At which biaxial strain in the (0001) plane does the minimum direct gap of LiNbO2 (P6_3/mmc) reach 1.629 eV, within 0.006 eV? You answer this with WC calculations in SIESTA. Only the settings -0.5, 0, +0.5 and +1 % are available for runs.

A first calculation at 0 % gives 1.644 eV. Too high, and with only one point you cannot tell the direction. The next run, at −0.5 %, gives 1.678 eV. That step made things worse, so you turn back and try +0.5 %, which yields 1.612 eV. None of the available settings works. The results for 0 % and +0.5 % enclose the target of 1.629 eV, and both lie outside the tolerance. Of the two, 0 % comes closest with 1.644 eV. A linear estimate places the target at about +0.23 %.